## Search over the biaxial strain in the (111) plane for a desired volume per atom of BP (zinc blende)

The target is a volume per atom of 10.80 Å³ for BP (zinc blende), to within 0.05 Å³. Runs with PET-MAD-S 1.6 in UPET 0.3.1 at different values of the biaxial strain in the (111) plane are used to locate it. Only the settings -4.5, -3, -1.5 and 0 % were available for the runs.

A first calculation at -3 % gives a value of 11.09 Å³. With the value too high, the choice of the next setting follows from the fact that stretching a crystal usually gives it more volume. Accordingly, -4.5 % is tried next, and it yields 10.79 Å³. This is within the tolerance of the target, so the search ends here. If the runs are interpolated, 10.80 Å³ itself corresponds to roughly -4.45 %.